Here we search for the biaxial strain in the (100) plane at which the in-plane stress of Ni2PtIrSi4 (Pm) equals 2.5 GPa to within 0.5 GPa, using PBE in VASP 6.6.1. We can only run the calculation at -2, -1, +1 and +2 %.

We start at -1 %, which gives -2.7 GPa. With the value too low at this point, the physics helps: more stretching needs more tensile stress. Following that, the next setting is +1 %, which gave 2.7 GPa. That is inside the tolerance for a target of 2.5 GPa, so we stop after two runs.